Using PBE+D3(BJ) in Quantum ESPRESSO 7.5, the maximum zone-centre phonon frequency without LO shift is calculated for candidates from 12 crystals that contain indium in turn until one lies within 20.00 cm⁻¹ of 235.62 cm⁻¹. The table lists the bulk modulus of each candidate, taken from earlier calculations.

```json
[
  {"candidate": "In2SbI", "structure": "P6_3mc", "bulk modulus (GPa)": 17},
  {"candidate": "GaInSeS", "structure": "R3m", "bulk modulus (GPa)": 31},
  {"candidate": "GaInSe2", "structure": "R3m", "bulk modulus (GPa)": 29},
  {"candidate": "GaInS2", "structure": "P-6m2", "bulk modulus (GPa)": 31},
  {"candidate": "LiInO2", "structure": "P4/nmm", "bulk modulus (GPa)": 110},
  {"candidate": "In4SeS3", "structure": "P3m1", "bulk modulus (GPa)": 29},
  {"candidate": "InAgCl4", "structure": "C2/m", "bulk modulus (GPa)": 19},
  {"candidate": "InP", "structure": "zinc blende", "bulk modulus (GPa)": 65},
  {"candidate": "InS", "structure": "P6_3/mmc", "bulk modulus (GPa)": 31},
  {"candidate": "InBAsN", "structure": "P-6m2", "bulk modulus (GPa)": 64},
  {"candidate": "InSbI3Cl3", "structure": "P3", "bulk modulus (GPa)": 11},
  {"candidate": "In2SeS", "structure": "R3m", "bulk modulus (GPa)": 29}
]
```

For crystals that contain indium, earlier results link a higher bulk modulus with a higher maximum zone-centre phonon frequency without LO shift in most cases. Candidates are picked on that basis.

The first calculation, for In4SeS3, yields a maximum zone-centre phonon frequency without LO shift of 279.98 cm⁻¹. To bring the value down, InAgCl4 is calculated next, with a lower bulk modulus of 19 GPa. It yields 280.45 cm⁻¹. Against the trend, InAgCl4 moves the result away from the target. The search continues, with bulk modulus treated as a guide rather than a rule. To bring the value down, InSbI3Cl3 is calculated next, with a lower bulk modulus of 11 GPa. It yields 235.83 cm⁻¹. The value falls inside the tolerance. This is the crystal the search was for.